**Selecting, from crystals that contain bismuth, a crystal of given minimum direct gap**

Calculations with LDA (VWN) in FLEUR are used to find, among 8 crystals that contain bismuth, a crystal with a minimum direct gap of 0.828 eV, within 0.040 eV. The candidates are treated one at a time. The crystal structures used in these calculations had previously been relaxed with PBE+D3(BJ).

The mean atomic mass of each candidate is already known and is listed in the following table.

| candidate | mean atomic mass (u) |
|---|---|
| Bi2S3 (Pnma) | 103 |
| SrBiS2F (P4/nmm) | 76 |
| Bi2Te2O (P4/nmm) | 138 |
| Cd3Bi2S2Cl8 (C2/m) | 74 |
| Bi2Te3 (R-3m) | 160 |
| Bi2TeSe2 (R-3m) | 141 |
| Bi3SbTe6 (Pm) | 151 |
| Bi2Te2S (R3m) | 141 |

Among crystals that contain bismuth, a higher mean atomic mass has generally been found to accompany a smaller minimum direct gap in earlier results. The selection of candidates is guided accordingly. For Bi2Te2S, the first crystal considered, the minimum direct gap comes out as 0.495 eV. This value is too low, so a crystal with a lower mean atomic mass is considered next: Bi2Te2O, whose mean atomic mass is 138 u. It gives 0.676 eV. Since the result falls short of the target, the next candidate is chosen with a lower mean atomic mass. This is Bi2S3, with a mean atomic mass of 103 u, and its calculation yields 1.168 eV. The search ends here without success. On the basis of the results so far and the rule that directed the search, the wanted crystal would have a mean atomic mass between 103 u and 138 u. Among the candidates not yet tried, none lies in this interval. The closest value reached was Bi2Te2O's, 0.676 eV.